The longitudinal speed of sound across crystals of three elements and the search for a match

Among 10 crystals of three elements, we look for one with a longitudinal speed of sound of 7.7 km/s, within 0.2 km/s, calculating the longitudinal speed of sound with PBEsol in VASP for one candidate at a time.

Each candidate's mean nearest-neighbour distance is already available from earlier calculations, and we list these values here.

| candidate | mean nearest-neighbour distance (Å) |
|---|---|
| TaMoC2 (P-3m1) | 2.2169 |
| AlB3As4 (P-43m) | 2.1569 |
| WSiGe (I4mm) | 2.6286 |
| InTlI2 (P4/mmm) | 3.5625 |
| Ag3SCl (R3) | 2.5127 |
| IrMoSi (half-Heusler) | 2.5138 |
| Ba2Se3S (P1) | 2.6355 |
| Sc3Ga5N8 (I-4m2) | 1.9829 |
| B4As3N (P-43m) | 1.8344 |
| PdAsS (P2_13) | 2.3557 |

For crystals of three elements, earlier results indicate that the longitudinal speed of sound is mostly lower where the mean nearest-neighbour distance is larger. We rely on this when choosing candidates.

The search starts with PdAsS, which gives 5.1 km/s.

Since the value is too low, the next candidate should have a smaller mean nearest-neighbour distance. We chose B4As3N, with 1.8344 Å, and found 8.5 km/s.

Drawing a straight line through the last two points, we expect the target at a mean nearest-neighbour distance of roughly 1.9571 Å. Sc3Ga5N8, at 1.9829 Å, is the nearest of those remaining and gives 7.1 km/s.

None of the candidates left untried has a mean nearest-neighbour distance between 1.8344 Å and 1.9829 Å, which is where the results and the search rule place the crystal we want. We therefore close the search without a match. Of all the crystals computed, Sc3Ga5N8 came nearest, at 7.1 km/s.